Adjusting pressure to reach a target maximum zone-centre phonon frequency without LO shift for CdHgTeS (R3m)

This search looks for the pressure at which the maximum zone-centre phonon frequency without LO shift of CdHgTeS (R3m) equals 296.5 cm⁻¹ within 0.7 cm⁻¹. Each run is a PBEsol+D3 calculation in SIESTA. Runs are possible at 0, 0.5, 1 and 1.5 GPa, and at no settings outside this list.

I start at 1 GPa, which gives 295.1 cm⁻¹. That is too low, and one run does not tell me which way to go, so I make a second run at 0.5 GPa. It gives 291.7 cm⁻¹. The direction was wrong, so the next run is at 1.5 GPa, on the other side. It yields 298.5 cm⁻¹. The search ends without a match. The target of 296.5 cm⁻¹ lies between the results for 1 GPa and 1.5 GPa, two neighbouring settings, but neither result is within the tolerance. The closest is 1 GPa, with 295.1 cm⁻¹. A straight line between the two results reaches the target at about 1.21 GPa.